For Ga2In3Sb5 (R3m), the biaxial strain in the (0001) plane is varied until the density reaches 5.554 g/cm³ within 0.010 g/cm³. Each run is a MACE-MPA-0 calculation in MACE. Results are available for -3, -2, -1 and 0 %, and nowhere in between.

A first calculation at 0 % yields 5.402 g/cm³. The value so far is too low. Since stretching a crystal usually lowers its density, the next run uses −1 %, which gives 5.479 g/cm³.

A linear estimate from the previous two runs gives about −2.0 %. Next comes −2 %, the nearest available setting, with 5.557 g/cm³. This is within the tolerance, so the search ends here.

Each run mentioned so far is given below, in order of execution.

```
strain (%)  density (g/cm³)
0                     5.402
−1                    5.479
−2                    5.557
```